A search among crystals that contain antimony for a prescribed effective hole mass

Which of 10 crystals that contain antimony has an effective hole mass of 0.739 mₑ, within 0.020 mₑ? The candidates are calculated one by one with rev-vdW-DF2 in VASP.

Earlier calculations provide the band gap for each candidate, as given in the following table.

```
candidate       structure  band gap (eV)
SbAs3Se6           Pmc2_1            0.4
Sb4Te3S3               Cm            0.5
TaSn2SbO6            Amm2            1.2
SbSBr                Pnma            1.6
Bi5SbTe2S7             Cm            0.3
Sb6Te3Se4S2           P-1            0.4
ScPtSb       half-Heusler            0.6
Sn2SbS2Cl3         Cmc2_1            0.8
ScGe2SbTe5           P3m1            0.4
La2BeSb2Te          P-6m2            0.5
```

Among crystals that contain antimony, a larger band gap has mostly gone with a larger effective hole mass in earlier results, and the search makes use of this. The first candidate is ScPtSb, whose effective hole mass comes out as 0.206 mₑ. Since the value is too low, a candidate with a larger band gap follows, namely TaSn2SbO6 with 1.2 eV. The calculation gives 0.661 mₑ. With the value too low, SbSBr is chosen next for its larger band gap of 1.6 eV. Its result is 0.727 mₑ. The search is complete, since this crystal meets the target, 0.739 mₑ.